# Adjusting the thickness of a film with (010) faces to give LiZrNbCu (Pmm2) a chosen density of states near the Fermi level

For LiZrNbCu (Pmm2), the task is to find the thickness of a film with (010) faces at which the density of states near the Fermi level comes to 0.913 states/eV per atom, give or take 0.003 states/eV per atom. The runs were done with PBE in the unnamed code. One thing to be aware of is that the setting cannot be varied freely. Runs are possible at 6.5, 10.9, 15.2 and 19.5 Å and at no other values.

At 15.2 Å, the starting point, the result is 0.920 states/eV per atom.

That lies above the target, and from one run there is no way to know the right direction. So I checked 6.5 Å, and it gives 1.032 states/eV per atom.

That step went the wrong way, so the next run is at 19.5 Å, on the other side. It gives 0.912 states/eV per atom.

That is within the tolerance, so the search stops here.